The aim is to find the biaxial strain in the (001) plane at which InCuAu (Cmcm) attains a strain normal to the plane of -1.89 % (tolerance 0.20 %). Calculations with PBE in SIESTA are used to answer this. Results can be obtained at -2, -1, +1 and +2 %. Intermediate or additional settings are not available.

A first calculation is made at -2 %, with the result 2.23 %. At this stage the result is too high. It is known that a crystal that is stretched in a plane usually gets thinner across it. The search therefore moves to +1 %, where the value is -0.97 %. On a linear estimate from the last two runs, about +1.9 % is required. The run at +2 %, closest to this, gives -1.98 %. This lies within the tolerance, and the search ends here.